Candidates for a given Debye temperature among crystals of space group P6/mmm

Among 8 crystals of space group P6/mmm, a crystal with a Debye temperature of 659.4 K, within 20.0 K, is sought. Candidates are calculated one after the other with PBEsol in the unnamed code. Values of volume per atom from earlier calculations are given below for each candidate.

| candidate | volume per atom (Å³) |
|---|---|
| ThLaRu6B4 | 13.3 |
| Ni3Sn2Sb | 16.9 |
| SrGa2Ir3 | 17.4 |
| VB2 | 7.7 |
| NbB2 | 9.1 |
| ThSi2 | 19.9 |
| GaIr3Ge2 | 16.8 |
| In2Ni3Sb | 16.8 |

For crystals of space group P6/mmm, it is known from earlier results that a larger volume per atom mostly goes with a lower Debye temperature. Candidates are chosen with this in mind.

A first calculation was made for In2Ni3Sb, giving 306.3 K. The value is too low. The search moves to a smaller volume per atom. For ThLaRu6B4, with 13.3 Å³, the result is 441.2 K. To bring the result up, a candidate with a smaller volume per atom is needed. The next calculation is for NbB2, with a volume per atom of 9.1 Å³, and gives 883.5 K. At this stage the search is considered complete, with no crystal found. The results so far, read together with the search rule, point to a volume per atom between 9.1 Å³ and 13.3 Å³. No untried candidate is located in that range. Of all the results, the one for ThLaRu6B4 came closest, at 441.2 K. The total effort amounted to three runs.